## Finding the pressure at which TaC (rock salt) reaches a target Poisson's ratio

Calculations with PET-OMAD-S in UPET are used to find the pressure at which the Poisson's ratio of TaC (rock salt) equals 0.287 to within 0.001. Within this work, runs are possible at 0, 2, 4, 6 and 8 GPa and at no other settings.

With 0 GPa as the first setting, the result is 0.282. Because the opening run already used the outermost setting and came out too low, the search could move in one direction only. The next run used 4 GPa, with the result 0.287. Since this result is close enough to the target of 0.287, the search ends.